Which biaxial strain in the (001) plane gives GeSnO2 (P4/nmm) a minimum direct gap of 1.883 eV? The tolerance is 0.007 eV. Runs with rev-vdW-DF2 in CP2K settle this. The permitted settings are -0.8, 0, +0.8 and +1.6 %. Runs at other settings are not possible.

At 0 % the result is 1.968 eV. This is too high. One run does not show which way to go. A second run at -0.8 % gives 2.015 eV. The last two runs define a straight line. It meets the target at about +1.45 %. At +1.6 %, the nearest setting, the value is 1.882 eV. The result matches the target of 1.883 eV within the tolerance. The search stops after three runs.

Every run is listed in the table that follows. The rows keep the order in which the runs were made.

```
strain (%)  minimum direct gap (eV)
0                             1.968
-0.8                          2.015
1.6                           1.882
```